We had 9 films with (110) faces and wanted one with an ionisation energy of 5.253 eV, give or take 0.070 eV. Each candidate took its own RPBE calculation in GPAW 26.7.0, one after the other. Before any of this, the crystal structures had been relaxed with PBE.

Earlier calculations had already given us the band gap of all the candidates. They are listed here.

| candidate | crystal structure | film | band gap (eV) |
|---|---|---|---|
| BN(110) | zinc blende | 3.8 Å | 0.532 |
| ZnS(110) | zinc blende | 7.7 Å | 2.548 |
| BeS(110) | zinc blende | 15.5 Å | 4.362 |
| SnPbTe2(110) | P4/mmm | 16.2 Å | 0.372 |
| SiCO4(110) | C222_1 | 9.0 Å | 4.889 |
| AlAs(110) | zinc blende | 4.1 Å | 2.027 |
| ZrSnSe4(110) | Imma | 8.2 Å | 0.372 |
| NaAgO(110) | half-Heusler | 4.0 Å | 0.742 |
| HgSe(110) | zinc blende | 8.9 Å | 0.708 |

Earlier work on films with (110) faces had shown that a larger band gap mostly meant a higher ionisation energy, so we chose accordingly.

We started with ZnS(110), which gave 6.064 eV. The value was too high. Next came AlAs(110), a crystal with a smaller band gap (2.027 eV), and it gave 5.415 eV. Since the result was above the target, we moved to a smaller band gap and took HgSe(110) (0.708 eV), which gave 5.252 eV. So this crystal was the one, and the search ended.